### Reaching a target density in NaAlSi (P4/nmm) by varying the pressure

We want the pressure at which NaAlSi (P4/nmm) has a density of 2.28 g/cm³. A deviation of up to 0.01 g/cm³ is acceptable. The calculations use PBEsol in VASP. Only the settings 0, 2, 4 and 6 GPa are open to us.

The search starts at 6 GPa, which gives 2.36 g/cm³.

At this point the value is too high. A known fact helps here: pressure raises the density. It points the search toward 4 GPa. The value for 4 GPa is 2.28 g/cm³. The result is close enough to 2.28 g/cm³. The search is complete after two runs.